Which of these 8 crystals with the Heusler structure that contain iron has a maximum atomic spin moment of 0.98 μB, within 0.04 μB? We calculate the maximum atomic spin moment for one candidate at a time, using PBE in GPAW 26.7.0. Keep in mind that the structures were first relaxed with PBEsol, and only then were the values calculated with another method.

Before we start, it helps to look at the density of states near the Fermi level of each candidate. These values come from earlier calculations:

\begin{tabular}{lr}
\hline
candidate & DOS within 0.2 eV of the Fermi level (states/eV per atom) \\
\hline
FeCoPd2 & 1.470 \\
Fe2RuPb & 1.165 \\
FeCoNi2 & 1.710 \\
CrAlFe2 & 0.938 \\
GaFe2Ru & 1.049 \\
MnFe2Si & 0.995 \\
GaFe2Co & 1.095 \\
FeCoPt2 & 1.330 \\
\hline
\end{tabular}

Earlier results tell us something useful about crystals with the Heusler structure that contain iron: when the density of states near the Fermi level is higher, the maximum atomic spin moment is mostly larger as well. This guides which candidate we pick.

We begin with FeCoNi2, and the result is 2.70 μB. That is too high, so next we try a crystal with a lower density of states near the Fermi level: MnFe2Si, whose density of states near the Fermi level is 0.995 states/eV per atom. It gives 2.35 μB. We are above the target, which points to a lower density of states near the Fermi level. The next candidate is CrAlFe2, with a density of states near the Fermi level of 0.938 states/eV per atom, and it gives 0.98 μB. So this is the crystal we were looking for, and the search stops here after three runs.